For KCSN (Pbcm), we search for the thickness of a film with (010) faces that gives a mean nearest-neighbour distance of 1.7130 Å within 0.0020 Å, calculating each setting with PBEsol in VASP. Keep in mind that calculations are available only at 6.6, 9.9, 13.1 and 16.4 Å, so the answer has to be one of these settings.

A first run at 16.4 Å gives 1.7188 Å. Result of the first run, at an extreme setting: too high. Settings on one side are therefore excluded, and 9.9 Å is run next. It gives 1.7043 Å. The target lies between the results at 9.9 Å and 16.4 Å, so we try 13.1 Å, which lies between them. It gives 1.7131 Å. This is within the tolerance, so the search stops here.